Goal: find the biaxial strain in the (100) plane at which the band gap of SnO (Pmn2_1) reaches 1.60 eV, within 0.01 eV. Calculations with r2SCAN+D3(BJ) in VASP answer this. Runs are possible only at -1.5, -1, -0.5 and 0 %.

At 0 % the result is 1.67 eV. Since the first run was at the end of the range and already came out too high, the search can move in one direction only. -1 % gives 1.60 eV. This is within the tolerance, so the search ends.